# Matching a wanted minimum direct gap within a set of crystals that contain silicon

This search looks among 15 crystals that contain silicon for one with a minimum direct gap of 0.89 eV, within 0.20 eV. Candidates are calculated one by one with LAK in VASP. Relaxation of the structures was done earlier, with r2SCAN. For each candidate, the known mean atomic mass is shown in the table.

```
candidate	mean atomic mass (u)
ZrHfSi2O8 (P2)	38
SiGe3 (P3m1)	61
Si5GeN8 (Cc)	23
Zn3Si2GeP6 (C2)	43
Si3Ge5 (Pmm2)	56
Mg3Si2GeN6 (P31m)	24
SiGe5P8 (Pm)	46
SiCO4 (P-6m2)	17
Tl6SiGeF14 (Cmmm)	72
GaCuSiO4 (C2/m)	32
Mg3Si2GeP6 (C2)	32
Cd4Si3GeN8 (P1)	45
SiO2 (P6_422)	20
Si5Ge (Imm2)	36
Si3Ge5 (P3m1)	56
```

For crystals that contain silicon, earlier results link the mean atomic mass and the minimum direct gap. A higher mean atomic mass mostly means a smaller minimum direct gap. The choice of candidates follows this rule. The search begins with Zn3Si2GeP6. Its minimum direct gap is 1.33 eV. Too high. A crystal with a higher mean atomic mass is next. Cd4Si3GeN8 has 45 u and gives 2.58 eV. For Cd4Si3GeN8, the value moved away from the target. The rule of thumb fails here, and the mean atomic mass alone does not decide the result. The search continues. Since the value is too high, we move to a higher mean atomic mass. The candidate is Si3Ge5 (Pmm2) (56 u), which gives 1.18 eV. The result is above the target. The next choice is SiGe3, with a higher mean atomic mass of 61 u. It gives 0.78 eV. This matches the target of 0.89 eV. The search stops with this crystal.